At which biaxial strain in the (001) plane does the density of Ge3SnS4 (C2/m) reach 4.76 g/cm³, within 0.01 g/cm³? Calculations with r2SCAN in GPAW answer this. Only the settings -3, -2, -1 and 0 % are available for a run, and the search stays within them.

A first run at 0 % returns 4.58 g/cm³. At this point the value is too low. The next run uses −1 %, because stretching a crystal usually lowers its density, and it gives 4.65 g/cm³.

The last two runs, joined by a straight line, point to about −2.6 %. At −3 %, the nearest available setting, we find 4.76 g/cm³. With this value inside the tolerance, no further run is needed.